Which of 12 crystals of four elements has a maximum zone-centre phonon frequency without LO shift of 864.57 cm⁻¹, within 20.00 cm⁻¹? To find out, we run PET-MAD-S 1.6 calculations in UPET 0.3.1, one candidate per run. Already known for each candidate is its mean atomic mass, shown below.

\begin{tabular}{lr}
\hline
candidate & mean atomic mass (u) \\
\hline
Ta2NbVO10 (Amm2) & 48 \\
Hf2TiMoN2 (Amm2) & 88 \\
Mg2Pb3SeS4 (Imm2) & 88 \\
Ba2CaWSe6 (I4/m) & 97 \\
Sr2ZrCN4 (C2/m) & 42 \\
HfWMoC2 (R3m) & 96 \\
KAgSnF6 (F-43m) & 42 \\
TiTaNb5Ru7 (Amm2) & 100 \\
Lu6ZnGeC2 (P4/mmm) & 121 \\
Si5Ge2SnC4 (P3m1) & 38 \\
Hf2Ti3Mo3N8 (Pm) & 56 \\
MgZnHgS3 (P3m1) & 64 \\
\hline
\end{tabular}

Going by earlier results for crystals of four elements, those whose mean atomic mass is higher mostly have a maximum zone-centre phonon frequency without LO shift that is lower. That steers the next pick.

The first candidate is KAgSnF6, and it gives 564.23 cm⁻¹.

The result lies below the target. The next candidate therefore has a lower mean atomic mass, namely Si5Ge2SnC4 at 38 u, and gives 873.46 cm⁻¹.

So the search ends at Si5Ge2SnC4, with 873.46 cm⁻¹, after two runs.